The strain along [111] under uniaxial stress is to be found at which CrRh3 (Cu3Au type) has a density of 10.676 g/cm³, within 0.008 g/cm³. Calculations are done with SevenNet-0 in SevenNet. Calculations are possible at 0, +1.2, +2.4 and +3.6 % and at no other setting.

First, 0 % is tried, giving 10.835 g/cm³. The value so far is too high. Since stretching a crystal usually lowers its density, +2.4 % was run next. It gave 10.733 g/cm³. The last two runs, joined by a straight line, point to about +3.7 %. At +3.6 %, the nearest available, 10.674 g/cm³ is obtained. The target of 10.676 g/cm³ is met within the tolerance. The search is complete after three runs.